## Matching a set elastic constant C44 within a group of crystals of space group Pm-3m

Which of 15 crystals of space group Pm-3m has an elastic constant C44 of 58 GPa, within 4 GPa? We calculate the elastic constant C44 for one candidate at a time. Each run uses SevenNet-l3i5 in SevenNet 0.13.0. For each candidate, the mean nearest-neighbour distance is already known from previous calculations. The table collects them.

| candidate | mean nearest-neighbour distance (Å) |
|---|---|
| ZrHf3N4 | 2.2774 |
| Y4PSe3 | 2.8762 |
| Te | 3.1969 |
| Cd3SiO | 2.4710 |
| Ba3PbO | 3.0079 |
| Y4PN3 | 2.5699 |
| Nb4CN3 | 2.2314 |
| As | 2.7268 |
| Ti4C3N | 2.1619 |
| VMn3N | 2.0058 |
| Ti3CoSi8 | 2.3806 |
| Ca3PbO | 2.6426 |
| Te3Se5 | 2.9704 |
| Sb | 3.1086 |
| La3InO | 2.7689 |

Earlier results for crystals of space group Pm-3m show a trend. Those with a larger mean nearest-neighbour distance mostly have a lower elastic constant C44. We use this to choose the next candidate.

The first candidate is ZrHf3N4. Its elastic constant C44 comes out as 93 GPa. Too high. We move to a larger mean nearest-neighbour distance and choose Y4PN3 (2.5699 Å). The result is 78 GPa. By a straight line through the last two results, we need a mean nearest-neighbour distance of about 2.9599 Å. Te3Se5 has 2.9704 Å, the nearest value left. Its result is 6 GPa. A linear estimate from the last two results points to a mean nearest-neighbour distance near 2.6812 Å. The closest remaining candidate is Ca3PbO (2.6426 Å). The result is 36 GPa. Look at the range of mean nearest-neighbour distance that the search points to. It runs from 2.5699 Å to 2.6426 Å. This range follows from the results so far and from the rule that guided the search. None of the remaining candidates lies in it. Of all crystals tried in the four runs, Y4PN3 came nearest, at 78 GPa. So the search ends without finding the wanted crystal.